Find the biaxial strain in the (0001) plane that brings the density of Al2AsP (P3m1) to 2.854 g/cm³ within 0.007 g/cm³. Calculations use PBE in GPAW 26.7.0. The runs are restricted to 0, +1, +2 and +3 %, and no other settings are available.

At 0 % the result is 2.988 g/cm³.

So far the result is too high, and stretching a crystal usually lowers its density. This points to +2 %, where we obtain 2.898 g/cm³.

A straight line through the two latest results meets the target near +3.0 %, so the next run is at +3 %: 2.854 g/cm³.

The result agrees with the target of 2.854 g/cm³ within the tolerance, so no further runs are needed.